For GaN (wurtzite), which strain along [11-20] under uniaxial stress brings the volume per atom to 11.43 Å³, within 0.01 Å³? We calculate it with Tersoff, using LAMMPS. Only -1.2, 0, +1.2 and +2.4 % are possible settings for a run here.

The first calculation is at +2.4 %, and it gives 11.49 Å³. We are too high at the moment. We know that stretching a crystal usually gives it more volume. That points to 0 %, which gives 11.38 Å³. Drawing a line through the last two points puts the target near +1.1 %. We take +1.2 %, the closest option, and get 11.44 Å³. That lands within the tolerance around the target 11.43 Å³, and we stop.